# Screening crystals of space group R-3m that contain sulfur for a target elastic constant C11

Which of 11 crystals of space group R-3m that contain sulfur reaches an elastic constant C11 of 106 GPa, within 1 GPa? Candidates are calculated one after another with PET-OMat-S in UPET 0.3.1.

The volume per atom of each candidate is known from earlier calculations and is listed below.

```
candidate   volume per atom (Å³)
ZrSn3S8                   24.348
Sn5Se4S                   27.192
Pb7Se3S4                  28.305
Ge2SeS                    21.404
Cd4SnSe3S2                23.354
K4SeS                     36.769
CuSbS2                    19.017
Pb5Se4S                   29.413
Mg4SnSe3S2                21.066
NbInS4                    21.025
LiBiS2                    21.715
```

In earlier results for crystals of space group R-3m that contain sulfur, the volume per atom and the elastic constant C11 mostly move in opposite directions. A candidate with a larger volume per atom is therefore expected to have a lower elastic constant C11. The search starts with ZrSn3S8: elastic constant C11 is 74 GPa. The value is too low. NbInS4, whose volume per atom is smaller at 21.025 Å³, gives 198 GPa. A straight-line estimate gives a volume per atom of about 23.490 Å³. Of the remaining candidates, Cd4SnSe3S2 at 23.354 Å³ is nearest. Result: 93 GPa. Linear estimate: volume per atom near 23.066 Å³. The nearest remaining candidate, LiBiS2 at 21.715 Å³, gives 86 GPa. The rule of thumb fails for LiBiS2: its result is further from the target. Factors besides volume per atom play a part. Mg4SnSe3S2 follows, chosen for its smaller volume per atom of 21.066 Å³. Result: 106 GPa. That meets the target within the tolerance. This crystal is the one sought, and the search ends here.